# Biaxial strain in the (11-20) plane as a means of setting the strain normal to the plane of BiFeO3 (R3c)

This study identifies, by calculation, the biaxial strain in the (11-20) plane required for the strain normal to the plane of BiFeO3 (R3c) to equal 1.5 % within 0.2 %. All runs use PBEsol as implemented in the unnamed plane-wave code. No settings other than -2, -1, +1 and +2 % were included in the calculations.

Starting at −1 %, we obtain 0.9 %.

The result to date is too low. It is established that a crystal that is stretched in a plane usually gets thinner across it, so the search continues with −2 %, for which a value of 1.8 % is obtained.

Neither of the neighbouring settings −2 % and −1 % reproduces 1.5 % within the tolerance, although their results lie on either side of it. The closest value, 1.8 %, is that of −2 %. A linear estimate between the two places the target at about −1.7 %.